At which share of Ti replaced by Nb does the bulk modulus of TiH2 (fluorite) reach 160.02 GPa, within 2.00 GPa? Calculations with PBEsol in VASP 6.6.1 answer this. Runs could be performed at 25, 50, 75 and 100 % and at no other settings.

A first calculation at 50 % gives 170.19 GPa.

Too high as it stands, the result leaves the direction open, so the next run is placed at 25 %. It gives 160.09 GPa. The result falls within the tolerance, which concluded the search.